Searching yttrium-doped crystals that contain oxygen for a given change in volume per atom

The goal: among 11 yttrium-doped crystals that contain oxygen, find a change in volume per atom of 2.261 %. Within 0.300 % is fine. The change in volume per atom comes from MACE-MPA-0+D3(BJ), run in MACE, candidate by candidate.

First, the distance to the site's neighbours of each candidate. These come from earlier calculations.

| candidate | crystal structure | defect | mean distance to neighbours (Å) |
|---|---|---|---|
| ZnO | zinc blende | Y-doped, cell of 32 atoms | 2.147 |
| BaSr2P2O8 | R-3m | Y-doped, cell of 26 atoms | 2.661 |
| Sr3Ti2O7 | I4/mmm | Y-doped, cell of 24 atoms | 2.727 |
| SrH4O3 | Pmc2_1 | Y-doped, cell of 32 atoms | 2.768 |
| MgZnO2 | P3m1 | Y-doped, cell of 36 atoms | 2.183 |
| MgZn2O3 | P3m1 | Y-doped, cell of 36 atoms | 2.185 |
| KLaO2 | R-3m | Y-doped, cell of 28 atoms | 2.349 |
| ZrHfO4 | Pban | Y-doped, cell of 24 atoms | 2.285 |
| HfSnO4 | Cmmm | Y-doped, −0.8% biaxial strain in the (010) plane, cell of 24 atoms | 2.202 |
| ThSiO4 | I4_1/amd | Y-doped, cell of 48 atoms | 2.392 |
| GdB3O6 | C2/c | Y-doped, cell of 40 atoms | 2.511 |

For yttrium-doped crystals that contain oxygen, a larger distance to the site's neighbours mostly goes with a smaller change in volume per atom. That is what earlier results show. So it guides our choice.

For Y-doped BaSr2P2O8, the change in volume per atom is -3.160 %. That's our starting point.

That's below the target. We go for a smaller distance to the site's neighbours: Y-doped ZrHfO4, with 2.285 Å. Result: 2.245 %.

So this is the crystal we were looking for.